Among 13 crystals that contain selenium, one with an effective hole mass of 0.25 mₑ, within 0.02 mₑ, is sought. Calculations use r2SCAN+D3(BJ) in GPAW, for one candidate at a time. The table below gives the minimum direct gap of every candidate. These values come from earlier calculations.

```
candidate	minimum direct gap (eV)
Al8Se7S (Pm)	1.5
Al2TeSe (P3m1)	1.9
Ga4Te3Se (P3m1)	0.8
Ga6TeSe5 (Cm)	1.3
GaInSeS (R3m)	1.3
HfSeS (P2_1/m)	1.2
WMoSe3S (Pm)	1.4
Hf3Se2S4 (P-1)	1.7
ZrHf3Se3S5 (Pm)	1.1
Ga7InSe8 (P3m1)	1.3
Sn3Se5S (P31m)	1.3
SnSeS (P6_3mc)	1.4
In6Se5S (Cm)	0.9
```

Earlier work on crystals that contain selenium shows a trend. A larger minimum direct gap mostly comes with a larger effective hole mass. The next candidate is chosen with this in mind.

1. For SnSeS, the first candidate, the effective hole mass is 0.76 mₑ.
2. This is too high. So a crystal with a smaller minimum direct gap is next: Ga4Te3Se, with a minimum direct gap of 0.8 eV. It gives 0.25 mₑ.

This meets the target of 0.25 mₑ, so the search ends here.